A crystal with a target effective electron mass among crystals that contain zirconium

The question is which of 11 crystals that contain zirconium has an effective electron mass within 0.02 mₑ of 0.25 mₑ. Calculations with PBEsol in VASP 6.6.1 are made for one candidate after another. Earlier calculations provide the band gap of the candidates. The following table summarises them.

```
candidate   structure  band gap (eV)
CaZrGa2O6         R32          3.470
Rb4ZrSe4        P-43m          2.628
BaSrZrSnO6     P4/mmm          1.968
ZrSn3S8          R-3m          0.555
ZrGe2SnO8         P-1          2.561
Zr2SiGeO8        Pmmm          1.373
Zr3Si2O10        C2/m          2.687
ZrHfSiO6       P222_1          4.721
ZrSnPb2O6          Pm          2.456
BaSr2Zr3O9     P4/mmm          3.213
ZrGe2O6          Immm          0.786
```

Among crystals that contain zirconium, a larger band gap mostly goes with a larger effective electron mass, as earlier results show. The search uses this to choose the next candidate. The first calculation is for BaSrZrSnO6. It yields an effective electron mass of 0.34 mₑ. The result is above the target. The next candidate, Zr2SiGeO8, has a smaller band gap of 1.373 eV and gives 0.38 mₑ. Contrary to expectation, Zr2SiGeO8 lies further from the target. This shows that the band gap alone does not decide the outcome. Since the result lies above the target, a crystal with a smaller band gap is taken next: ZrGe2O6, at 0.786 eV, which gives 0.24 mₑ. With this result, the target of 0.25 mₑ is met within the tolerance. The crystal sought has thus been found.